Target: a minimum direct gap of 2.32 eV for Ga2TeSeS (Cc), within 0.01 eV, set by shear strain between [010] and [001]. Runs use r2SCAN in VASP 6.6.1. The choice of setting is restricted to 0, +1.5, +3 and +4.5 %.

The search begins at 0 %, giving 2.34 eV.

The first run used an extreme setting and gave a value that is too high, which leaves settings on one side only. The next is +1.5 %, giving 2.32 eV.

The target 2.32 eV is met within the tolerance, which ends the search after two runs.